At which biaxial strain in the (110) plane does the density of states near the Fermi level of SrCaRu2O6 (I-42m) reach 0.550 states/eV per atom, within 0.008 states/eV per atom? This section answers the question with PBEsol calculations in the unnamed plane-wave code. Calculations are available at -2, -1, 0, +1 and +2 % and at no other settings.

A first calculation at 0 % yields 0.617 states/eV per atom.

This is too high, and a single run does not show which way to go. So a second run is made at -1 %. It gives 0.697 states/eV per atom.

A straight line through the last two runs reaches the target at about +0.8 %. The nearest available setting is +1 %, which gives 0.570 states/eV per atom.

The direction is right and the step too small. The next run, at +2 %, gives 0.550 states/eV per atom.

Since this is close enough to 0.550 states/eV per atom, the search is complete.